# Which of the crystals that contain bismuth has the Debye temperature we want

We're looking through 10 crystals that contain bismuth for a Debye temperature of 116.04 K, with a tolerance of 5.00 K. The Debye temperature of each candidate is calculated with PET-OMAD-S in UPET 0.3.1 as we go.

Here is the mean nearest-neighbour distance for every candidate, taken from earlier calculations:

| candidate | structure | mean nearest-neighbour distance (Å) |
|---|---|---|
| TaNbBiAs | Imm2 | 2.67 |
| Li9Bi2Sb | Immm | 2.83 |
| ScAlBi2 | R-3m | 2.94 |
| La2Bi | I4/mmm | 3.33 |
| BiSb3Te4S2 | Cm | 2.84 |
| SrAl2Bi2 | P6_3/mmc | 2.83 |
| KBiS2 | R-3m | 2.92 |
| Pd2SnBi | P-6m2 | 2.75 |
| BaCa2BiN | P4/mmm | 2.73 |
| ZnInBiTe | R3m | 2.74 |

We can lean on earlier results here. For crystals that contain bismuth, a larger mean nearest-neighbour distance mostly comes with a lower Debye temperature. The search opens with BaCa2BiN, with a Debye temperature of 285.55 K. That is too high, so a crystal with a larger mean nearest-neighbour distance comes next: La2Bi, with a mean nearest-neighbour distance of 3.33 Å. It gives 116.16 K. This is the crystal that meets 116.04 K, and we stop.